A search through crystals of space group P-3m1 for a wanted maximum zone-centre phonon frequency without LO shift

In this section I try to find which of 8 crystals of space group P-3m1 has a maximum zone-centre phonon frequency without LO shift of 762.77 cm⁻¹ to within 20.00 cm⁻¹, calculating the maximum zone-centre phonon frequency without LO shift of one candidate after another with PBEsol in the unnamed plane-wave code. The bulk modulus of each candidate is already known from earlier calculations and is listed in the table below.

| candidate | bulk modulus (GPa) |
|---|---|
| BaCd2Sb2 | 41.66 |
| Zr3C2 | 149.72 |
| SrCa2F6 | 80.92 |
| PdPtTe4 | 66.36 |
| Ba3ZrTi2O9 | 173.26 |
| WMoN2 | 396.79 |
| Ba3Zr2PbO9 | 148.79 |
| Ca2MgO3 | 125.24 |

The choice of candidates was guided by earlier results for crystals of space group P-3m1, which show that those with a higher bulk modulus mostly have a higher maximum zone-centre phonon frequency without LO shift as well.

The search begins with SrCa2F6, for which the calculation gives 392.21 cm⁻¹. The result is too low, which points to a higher bulk modulus. The next candidate is therefore Ba3ZrTi2O9, with a bulk modulus of 173.26 GPa, and it gives 770.57 cm⁻¹. As this falls within the allowed deviation from 762.77 cm⁻¹, this crystal is the one that was sought, and the search stopped here.